This section determines the biaxial strain in the (0001) plane at which the density of Cu5Ge2 (R-3m) equals 8.133 g/cm³ to within 0.020 g/cm³, using PBE calculations in VASP. Calculations can be carried out only at -3.6, -2.4, -1.2 and 0 %.

At 0 %, the first calculation yields 7.804 g/cm³. The current value is too low. It is known that stretching a crystal usually lowers its density. The search therefore moves to -1.2 %, which yields 7.926 g/cm³. A linear estimate from the last two runs gives about -3.2 %. Since -3.6 % is the nearest available setting, it is used next, yielding 8.123 g/cm³. This meets the target: at -3.6 % the value is 8.123 g/cm³, after three runs in total.